# Matching a target substitution energy within point defects in crystals that contain copper

Calculations with PET-OMat-S in UPET are used, one candidate at a time, to find which of 10 point defects in crystals that contain copper reaches a substitution energy of −0.6 eV, allowing 0.1 eV. The table below lists the change in volume per atom for each candidate, taken from earlier calculations.

| candidate | crystal structure | defect | change in volume (%) |
|---|---|---|---|
| CrCuS2 | R3m | Cl-doped, cell of 28 atoms | 0.96 |
| ZrCuSiAs | P4/nmm | Sn-doped, cell of 32 atoms | 1.44 |
| CdCu2GeS4 | Pmn2_1 | Cl-doped, cell of 32 atoms | 1.91 |
| CuAu | P4/mmm | Co-doped, cell of 32 atoms | −0.07 |
| Al2CuS2O2 | Imma | As-doped, cell of 28 atoms | 1.63 |
| MgCu2GeTe4 | I-42m | Hg-doped, cell of 40 atoms | 2.10 |
| Zr2Cu | I4/mmm | Au-doped, cell of 27 atoms | 1.26 |
| AlCuO2 | R-3m | Cd-doped, cell of 28 atoms | 5.92 |
| CuBC4N4 | P-43m | Ag-doped, cell of 40 atoms | 4.40 |
| Cu3SbS4 | I-42m | W-doped, cell of 32 atoms | −1.29 |

Earlier results for point defects in crystals that contain copper show that those with a larger change in volume per atom mostly have a higher substitution energy, and this guides the choice of candidates. First to be calculated is Sn-doped ZrCuSiAs, which comes out at 1.4 eV. As the result is too high, the search moves to a smaller change in volume per atom and takes Co-doped CuAu (−0.07 %), which comes out at 0.9 eV. The value is too high, which points to a smaller change in volume per atom. The next choice, W-doped Cu3SbS4 at −1.29 %, yields −0.6 eV. The result lies within the allowed deviation from the target, and this crystal ends the search.